We searched for the thickness of a film with (110) faces at which the electron affinity of BaS (rock salt) equals 2.513 eV to within 0.040 eV. All runs used LDA as implemented in VASP. No setting other than 4.4, 8.9, 13.3 and 17.8 Å is accessible to the calculations.

The first run, at 8.9 Å, gave 2.162 eV. Since one run alone gives no direction and the value was too low, a second run followed at 13.3 Å. It yielded 2.414 eV. The last step went the right way but not far enough, so the next run was at 17.8 Å, further on. It gave 2.529 eV. This lies within the tolerance of the target value. No further runs are needed.